## The share of In replaced by Ga at which InSe (single layer) reaches a chosen lattice parameter a

For InSe (single layer), the lattice parameter a is to be brought to 4.033 Å, within 0.010 Å, by choosing the share of In replaced by Ga. Calculations with MACE-MPA-0 in MACE 0.3.16 at different settings settle the question. Here the available settings are 0, 25, 50, 75 and 100 %, and results exist for no others.

Starting at 75 %, the result is 3.894 Å. The value is below the target, but one run alone does not show the direction, so we try 25 % next and obtain 4.028 Å. This meets the target of 4.033 Å within the tolerance, which ends the search.